# Share of Cd replaced by Mg and the heat capacity at 300 K of CdO (rock salt)

At which share of Cd replaced by Mg does the heat capacity at 300 K of CdO (rock salt) reach 20.8 J/(K·mol of atoms), within 0.2 J/(K·mol of atoms)? PBEsol calculations in VASP answer this. The answer is limited to the computed settings, which are 0, 50, 75 and 100 %.

At 100 %, the starting point, the result is 18.9 J/(K·mol of atoms). A value below the target at the end of the range leaves only one direction open. The run with 50 % comes next and gives 22.2 J/(K·mol of atoms).

Drawing a straight line through the last two runs puts the target near 71 %. The closest available setting is 75 %, which gives 20.9 J/(K·mol of atoms). This satisfies the tolerance. No more settings are tried.